### Finding a target volume per atom among crystals of space group Fmmm that contain oxygen

The task is to find, among 10 crystals of space group Fmmm that contain oxygen, a crystal with a volume per atom of 15.67 Å³, give or take 0.30 Å³. Calculations with PBE, carried out in VASP 6.6.1, are made for one candidate after another. For each candidate, the mean atomic mass is known in advance, as shown in the following table.

| candidate | mean atomic mass (u) |
|---|---|
| Hf3Ta2O | 152.2 |
| Si2O | 24.1 |
| TeO | 71.8 |
| BaSr2O2 | 68.9 |
| MgZr2O3 | 42.5 |
| La2O | 97.9 |
| BiO | 112.5 |
| Al2O | 23.3 |
| Be2Cd2O | 51.8 |
| Ho2O | 115.3 |

In earlier results for crystals of space group Fmmm that contain oxygen, a higher mean atomic mass has mostly been accompanied by a larger volume per atom. We use this trend to decide which of the candidates to examine. Our first calculation is for Ho2O, and it returns a volume per atom of 20.97 Å³. That result is too high, so a crystal with a lower mean atomic mass comes next: TeO, whose mean atomic mass is 71.8 u. It gives 20.37 Å³. Since the value lies above the target, we turn to a crystal with a lower mean atomic mass, namely MgZr2O3 with 42.5 u, and obtain 19.29 Å³. Being above the target, the result points toward a lower mean atomic mass, so we calculate Al2O (23.3 u) and find 15.43 Å³. With that, the search is over, since this crystal matches the target within the tolerance after four runs.